The aim was to find the thickness of a film with (11-20) faces at which HfTaCN (R3m) has a work function of 4.02 eV, to within 0.02 eV, using rev-vdW-DF2 calculations in CP2K 2026.2. We took structures that had already been relaxed with PBEsol. Calculations are available only at 4.7, 6.3, 7.9 and 9.5 Å, so the answer is limited to these settings.

The search began at 9.5 Å, where the value is 3.80 eV. With the first run at an extreme setting giving too low a value, there was only one way to go, and 7.9 Å was run next, giving 3.93 eV. Since the value moved toward the target without reaching it, we went on to 4.7 Å, which yields 4.16 eV. Between 4.7 Å and 7.9 Å the value passes the target, so 6.3 Å is chosen next. The result is 4.01 eV. The result falls within the tolerance, so no further runs are needed. In total the search took four runs.

The table below lists all runs described above, in the order in which they were made.

```
thickness (Å)  work function (eV)
9.5                          3.80
7.9                          3.93
4.7                          4.16
6.3                          4.01
```